We screen 8 crystals that contain tellurium for an effective hole mass of 2.26 mₑ, with a tolerance of 0.01 mₑ. Each calculation uses AM05 in SIESTA and treats a single candidate.

Known values of the minimum direct gap, from earlier calculations, are listed for each candidate in the table.

```
candidate	minimum direct gap (eV)
Be2TeS (P-4m2)	1.74
Mg4Te2SeS (C2/m)	0.55
Rb2TeCl6 (Fm-3m)	2.68
NaLiHgTe2 (P-4m2)	0.46
NaAlCd2Te4 (I-42m)	1.27
LiAlCd2Te4 (I-42m)	1.69
Mg3ZnTe3Se (R3m)	1.95
LiInTeSe (I2_12_12_1)	1.52
```

Earlier results for crystals that contain tellurium show that a larger minimum direct gap mostly goes with a larger effective hole mass. This trend guides the choice of candidates. The search begins with NaAlCd2Te4. Its effective hole mass is 0.31 mₑ. The result is too low. We therefore pick a crystal with a larger minimum direct gap: Rb2TeCl6, at 2.68 eV. It gives 2.26 mₑ. The target, 2.26 mₑ, is thus met by this crystal. In total the search took two runs.